Calculations with r2SCAN (VASP) were used to establish which share of O replaced by S brings the formation energy of SiGeO4 (I-4) to −1.9088 eV/atom, with a tolerance of 0.0900 eV/atom. Runs are restricted to 0, 25, 50, 75 and 100 %.

At 75 %, the initial value is −0.9874 eV/atom.

A second run at 50 % is needed, since the first value lies above the target and says nothing about the direction. It returns −1.4267 eV/atom.

Joining the last two runs by a straight line gives an estimate of about 23 %, and the closest setting that can be used, 25 %, gives −1.9062 eV/atom.

Since this is within the tolerance, no further runs are needed, and the search is complete after three runs.